We look for the biaxial strain in the (0001) plane at which Al2SeS (P3m1) has a volume per atom of 22.973 Å³. A difference of 0.050 Å³ is allowed. The runs use PBE+D3(BJ) in VASP. Only a fixed set of settings can be used. These are -0.8, 0, +0.8 and +1.6 %.

The first run, at -0.8 %, gives 22.605 Å³. So far the result is too low. Because stretching a crystal usually gives it more volume, the next setting is +0.8 %. It gives 23.137 Å³.

We draw a straight line through the last two results. It meets the target near +0.31 %. We run at 0 %, the closest setting, and get 22.875 Å³. The search ends without a match. The settings 0 % and +0.8 % are next to each other, and 22.973 Å³ lies between their results. Both miss the tolerance. 0 % comes closest, at 22.875 Å³. Linear interpolation between the two gives about +0.30 %.